At which pressure does the mean nearest-neighbour distance of K2SrH2Br2 (P4/mmm) reach 2.668 Å, within 0.010 Å? To answer this, calculations with PBEsol+D3 in GPAW are run at several settings. Runs can be made at 0, 2, 4 and 8 GPa, but not at values in between or beyond these.

Starting at 0 GPa, we obtain 2.806 Å.

The result up to this point is too high. It is known that pressure usually brings the atoms closer together, so the setting has to be shifted accordingly, and with 4 GPa the calculation gives 2.672 Å.

At 4 GPa we obtain 2.672 Å, close enough to 2.668 Å, so the search is complete after two runs.